## Finding the biaxial strain in the (001) plane that gives HfTa2C3 (Immm) the wanted mean nearest-neighbour distance

Problem: at which biaxial strain in the (001) plane does the mean nearest-neighbour distance of HfTa2C3 (Immm) reach 2.2139 Å, to within 0.0010 Å? We answer this with LDA calculations in the unnamed code. Keep in mind that calculations are available only at -1.5, -1, -0.5 and 0 %, so the answer has to be one of these settings.

At 0 %, the first calculation yields 2.2187 Å.

So far the result is too high. Recall that stretching a crystal usually moves its atoms apart. Following that, we try -0.5 % next and obtain 2.2145 Å. The run at -0.5 % gives 2.2145 Å and meets the target of 2.2139 Å, after two runs.